This study addressed the biaxial strain in the (100) plane required for a maximum atomic spin moment of 3.26 μB in MnCo6Pt (P4/mmm), within 0.01 μB. The maximum atomic spin moment was calculated with r2SCAN using VASP. Structural relaxation had been performed beforehand with PBEsol. Only the settings -0.75, 0, +0.75 and +1.5 % were available for the calculations.

The starting point was +1.5 %, with a result of 3.31 μB. An extreme setting was used first, and its result was too high. This left settings on one side only. Of these, 0 % was calculated next, with a result of 3.26 μB. With this value within the tolerance, the search ended.